Task: set the pressure so that the density of K2ZrWO6 (P4/mmm) is 5.646 g/cm³, within 0.020 g/cm³. Method: r2SCAN. Program: VASP 6.6.1. Runs are possible only at 0, 3, 6, 9 and 12 GPa.

Run 1 is at 3 GPa. It gives 5.697 g/cm³. The value so far is too high. Since pressure raises the density, the next setting is 0 GPa. It gives 5.600 g/cm³. No setting meets the tolerance. The neighbouring settings 0 GPa and 3 GPa give results on either side of 5.646 g/cm³. Neither is close enough. The closest is 0 GPa, with 5.600 g/cm³. A straight line between the two results reaches 5.646 g/cm³ at about 1.4 GPa.